Searching crystals of space group Amm2 for a target Fermi velocity

8 crystals of space group Amm2 are candidates. Target Fermi velocity: 3.793 ×10⁵ m/s, within 0.100 ×10⁵ m/s. Each is calculated in turn with LDA in FLEUR MaX-R8.1. All structures had been relaxed with PBEsol before these calculations.

Mean atomic mass, already known, for each candidate:

```
candidate,mean atomic mass (u)
TiTaGe2,93.5
FeNiB2,34.0
FePtB2,68.1
TiNbGe2,71.5
Ga3Au,101.5
HfTiGe2,92.9
FeCoB2,34.1
Au2BrCl,127.3
```

Earlier results for crystals of space group Amm2 show that those with a higher mean atomic mass mostly have a higher Fermi velocity. This guides the choice.

Start with FeCoB2. Its Fermi velocity is 1.901 ×10⁵ m/s.

That is too low, so the next candidate has a higher mean atomic mass: FePtB2, with 68.1 u. It gives 2.551 ×10⁵ m/s.

The value lies below the target, and a candidate with a higher mean atomic mass is taken: HfTiGe2 (92.9 u), which gives 3.830 ×10⁵ m/s.

It is within tolerance, so this is the crystal sought.